At what pressure does the density of MgSe (rock salt) come to 4.52 g/cm³, within 0.04 g/cm³? Calculations with PBE in the unnamed code will settle this. We should keep in mind that runs can only be made at the following settings: -2, -1, 0, 0.3, 0.7, 1.5, 3, 5, 7.5 and 10 GPa.

Starting at 0 GPa, we find 4.10 g/cm³. The value so far is too low. Since pressure raises the density, the next setting should lie on the side this indicates, and so we take 0.3 GPa, which gives 4.12 g/cm³.

A linear estimate from the last two runs puts the target at roughly 6.30 GPa. The nearest setting is 7.5 GPa, which gives 4.54 g/cm³. That meets the tolerance, and we can stop after three runs.